The task in this entry is to find the biaxial strain in the (001) plane at which the density of NbNO (I4_1md) comes to 5.268 g/cm³, with a tolerance of 0.006 g/cm³. I use PBEsol in VASP 6.6.1. I can only run calculations at the following settings: -1.5, 0, +1.5 and +3 %.

Beginning with 0 %, I get 5.237 g/cm³.

With the value too low at this point, I use the fact that stretching a crystal usually lowers its density. Accordingly I run -1.5 % next, which gives 5.272 g/cm³.

With this value inside the tolerance, the search is complete after two runs.